## Search over pressure for a chosen lattice parameter c of Pt2Si (I4/mmm)

I want the pressure that brings the lattice parameter c of Pt2Si (I4/mmm) to 5.9927 Å, within 0.0060 Å, and I find it through PET-OMat-S calculations in UPET 0.3.1. The workflow only runs at a fixed set of settings, so I can choose among 0, 2, 4, 6 and 8 GPa and no other values.

I start at 2 GPa, which gives 5.9643 Å. At this point the result was too low. It is known that pressure usually shortens the lattice parameters, so the next run used 0 GPa and gave 5.9921 Å. That is within the tolerance, so the search stops here.